Searching among crystals of space group P3m1 for a given maximum zone-centre phonon frequency without LO shift

We look for a maximum zone-centre phonon frequency without LO shift of 759.3 cm⁻¹, within 30.0 cm⁻¹, among 13 crystals of space group P3m1. The candidates are calculated one after the other with SevenNet-0, run in SevenNet.

We start from what is known. The following table lists the mean atomic mass of each candidate.

| candidate | mean atomic mass (u) |
|---|---|
| Ga2CO | 41.9 |
| SrCeO3 | 55.1 |
| Fe2Co5Ni3 | 58.2 |
| In4As3P | 89.4 |
| MgZn2Sn3O6 | 50.6 |
| Zn3GeO4 | 41.6 |
| SiC | 20.0 |
| YAlO3 | 32.8 |
| SrAlGeH | 47.1 |
| GeSnCO | 54.8 |
| NiAg2Pt | 117.4 |
| MgHg7O8 | 97.3 |
| TiHgN2 | 69.1 |

A trend from earlier results guides the choice. Among crystals of space group P3m1, those whose mean atomic mass is higher mostly have a maximum zone-centre phonon frequency without LO shift that is lower. The first candidate is SrCeO3, which gives 514.3 cm⁻¹. The value is below the target. We therefore choose SiC, which has a lower mean atomic mass of 20.0 u, and obtain 1018.2 cm⁻¹. From the last two points, a straight line gives a mean atomic mass of about 38.0 u for the target. We pick Zn3GeO4, whose mean atomic mass of 41.6 u is nearest, and obtain 521.1 cm⁻¹. A linear estimate from the last two results points to a mean atomic mass of about 31.2 u. Among the remaining crystals, YAlO3 is closest at 32.8 u, and it yields 777.3 cm⁻¹. That is close enough to 759.3 cm⁻¹, and the search ends with this crystal.